At what biaxial strain in the (001) plane does the strain normal to the plane of Ge (diamond) come to −1.0 %, within 0.1 %? Calculations with GFN1-xTB in tblite 0.8.0 answer this. Results are available solely for -1, -0.5, +0.5 and +1 %.

The search starts at −0.5 %, with 0.5 %. The value so far is too high. Since a crystal that is stretched in a plane usually gets thinner across it, the next run uses +1 %, which gives −1.0 %. The result matches the target of −1.0 % within the tolerance, so the search ends after two runs.